We look for the biaxial strain in the (001) plane at which CsAgO (I4/mmm) has a strain normal to the plane of 1.28 %. A deviation of up to 0.10 % is accepted. Each run is a PBE calculation with CP2K. The list of possible settings is fixed: -2, -1, +1 and +2 %. Runs at other settings are not possible.

The first run, at −1 %, gives 0.68 %.

The last result is too low. The relevant physics is that a crystal that is stretched in a plane usually gets thinner across it. −2 % lies on the side this suggests. Its result is 1.33 %.

At −2 %, the result of 1.33 % is close enough to 1.28 %. We stop here after two runs.

Interpolated between the runs, the setting for exactly 1.28 % is about −1.92 %.